This memo tracks a search: for GeC (P6_3/mmc), what pressure brings the change in volume per atom to -4.2 % within 0.2 %? Each run uses LDA in CP2K 2026.2. The settings available for runs are 0.5, 1, 1.5 and 2 GPa, and only those.

We start at 0.5 GPa and get -1.6 %. Too high at the very first setting, which was already at the edge of the range. So the search can only continue on one side, and 1.5 GPa is the next stop. It returns -4.2 %. Good enough: it is inside the tolerance band around -4.2 %, so no further runs are needed.